# Identifying a crystal with a specified formation energy among crystals of space group P312

The aim of this search is to find which of 14 crystals of space group P312 has a formation energy of −2.723 eV/atom, within 0.100 eV/atom. The formation energy is calculated for one candidate at a time with r2SCAN in VASP 6.6.1.

The search can draw on the mean atomic mass, which is known for each candidate and listed below.

| candidate | mean atomic mass (u) |
|---|---|
| SrGeTeO6 | 42.6 |
| Al7Rh3WMo | 64.8 |
| SrHf2Si6PbO18 | 39.6 |
| Ti6V3WSi6 | 49.5 |
| GeSnO4 | 42.6 |
| Si3GeO8 | 23.7 |
| TiGeO4 | 30.7 |
| Al10WMo | 45.8 |
| CdMoSnO6 | 47.0 |
| NbAl10W | 45.5 |
| HfGeO4 | 52.5 |
| SrGeTeSe6 | 84.6 |
| MoSnPbO6 | 57.5 |
| SrGeTeS6 | 53.4 |

Within crystals of space group P312, earlier results suggest that the formation energy is mostly higher where the mean atomic mass is higher. The candidates are chosen with this in mind.

The first candidate is SrGeTeS6, whose formation energy comes out as −0.466 eV/atom.

Because the result is too high, a candidate with a lower mean atomic mass followed, namely Si3GeO8 with 23.7 u. The calculated value is −2.712 eV/atom.

Si3GeO8, with a result of −2.712 eV/atom, fulfils the target, and the search is complete.